We search 13 crystals of space group R-3m for an elastic constant C11 of 463.6 GPa, within 10.0 GPa, with one SevenNet-0 calculation in SevenNet 0.13.0 per candidate.

Values of mean nearest-neighbour distance for all candidates, taken from earlier calculations, are as follows.

| candidate | mean nearest-neighbour distance (Å) |
|---|---|
| EuPbTe2 | 3.29 |
| Ba2IN | 3.05 |
| VNi4Si10 | 2.33 |
| MoB3 | 1.88 |
| HfAlC2 | 2.21 |
| Mn3Fe2Co3 | 2.39 |
| Mg8As4BrCl3 | 2.74 |
| CaZr4O8 | 2.19 |
| ZrAlC2 | 2.24 |
| YSc4N5 | 2.29 |
| Hf8C5 | 2.27 |
| Zr4C3O | 2.29 |
| Fe2Co3Ni3 | 2.41 |

For crystals of space group R-3m, earlier results indicate that the elastic constant C11 is mostly lower where the mean nearest-neighbour distance is larger. This guides the choice.

The search begins with CaZr4O8, with an elastic constant C11 of 153.7 GPa. Since the result is too low, we turn to a smaller mean nearest-neighbour distance and take MoB3 (1.88 Å). It gives 465.9 GPa. This is the crystal sought, and the search ends.